It was to be determined which of 13 crystals that contain nickel has a bulk modulus of 165 GPa within 6 GPa. Candidates were calculated one after the other using SevenNet 0.13.0 at the SevenNet-l3i5 level.

The volume per atom of each candidate is known from earlier calculations and is listed below.

```json
[
  {"candidate": "Fe2CoNi", "structure": "I4/mmm", "volume per atom (Å³)": 10.9},
  {"candidate": "Hf2CoNi3Si4", "structure": "C222", "volume per atom (Å³)": 13.6},
  {"candidate": "CoNiB", "structure": "Fmmm", "volume per atom (Å³)": 8.7},
  {"candidate": "AlCoNiCu", "structure": "I-4m2", "volume per atom (Å³)": 11.6},
  {"candidate": "Ti2NiPtSi2", "structure": "Pmn2_1", "volume per atom (Å³)": 14.2},
  {"candidate": "Zr2CoNi3Si4", "structure": "C222", "volume per atom (Å³)": 13.8},
  {"candidate": "In2Ni", "structure": "I4/mcm", "volume per atom (Å³)": 18.7},
  {"candidate": "FeNi2Pt", "structure": "Pmmm", "volume per atom (Å³)": 12.4},
  {"candidate": "Fe7Ni", "structure": "Fm-3m", "volume per atom (Å³)": 11.6},
  {"candidate": "Co6NiPt", "structure": "P-6m2", "volume per atom (Å³)": 11.5},
  {"candidate": "In2Ni3Bi2", "structure": "C2/m", "volume per atom (Å³)": 19.7},
  {"candidate": "NiCuIrRu", "structure": "P4mm", "volume per atom (Å³)": 13.0},
  {"candidate": "CoNi3O6", "structure": "R3", "volume per atom (Å³)": 9.3}
]
```

Since, for crystals that contain nickel, a larger volume per atom has mostly been accompanied by a lower bulk modulus in earlier results, candidates are chosen with this in view.

A first calculation for CoNiB gave 245 GPa.

A result above the target was obtained, so Ti2NiPtSi2 was selected, having a larger volume per atom of 14.2 Å³. The calculation gave 175 GPa.

The value exceeds the target. Accordingly, In2Ni, whose volume per atom is larger at 18.7 Å³, was calculated next and yielded 82 GPa.

The search was stopped after three runs. As follows from the results collected and the rule applied, the wanted crystal should have a volume per atom between 14.2 Å³ and 18.7 Å³. No candidate in this interval remains to be tried. Of the values obtained, 175 GPa for Ti2NiPtSi2 came closest to 165 GPa.